**A search over crystals with the rock-salt structure for a set elastic constant C44**

The task is to find, among 13 crystals with the rock-salt structure, a crystal whose elastic constant C44 is 84.9 GPa. A deviation of 7.0 GPa is allowed. The calculations use LDA in VASP 6.6.1, one crystal after another.

We already know the mean nearest-neighbour distance of every candidate from earlier calculations. The values are as follows.

```
candidate,mean nearest-neighbour distance (Å)
InN,2.31
AgCl,2.68
NaF,2.25
KF,2.58
MgS,2.57
TaC,2.21
SnS,2.85
CaO,2.36
BaSe,3.26
LiF,1.95
NbN,2.18
VB,2.11
VC,2.05
```

What do earlier results tell us? For crystals with the rock-salt structure, the elastic constant C44 is mostly lower when the mean nearest-neighbour distance is larger. We pick candidates with this in mind.

First we calculate SnS. This gives 19.0 GPa. Too low. We move to a smaller mean nearest-neighbour distance and choose MgS (2.57 Å). This gives 56.8 GPa. A linear estimate from the last two results gives a mean nearest-neighbour distance of about 2.36 Å. Among the crystals left, CaO is nearest, at 2.36 Å. There we get 81.3 GPa. This crystal meets the target of 84.9 GPa. We stop after three runs.